# Setting the strain normal to the plane of Nb5C2N3 (R-3m) by adjusting the biaxial strain in the (10-10) plane

At what biaxial strain in the (10-10) plane does Nb5C2N3 (R-3m) reach a strain normal to the plane of −0.62 %, to within 0.10 %? Calculations with PET-MAD-S 1.6 in UPET answer this. Any answer must be taken from the settings that can actually be run, which are -1, -0.5, +0.5 and +1 %.

At −0.5 %, the first value obtained is 0.57 %. As a crystal that is stretched in a plane usually gets thinner across it, and the result so far is too high, +1 % is tried next. It yields −1.16 %. A linear estimate from the last two runs gives about +0.53 %. The nearest setting we can use is +0.5 %, and it yields −0.58 %. This meets the target of −0.62 % within the tolerance, so no further runs are needed.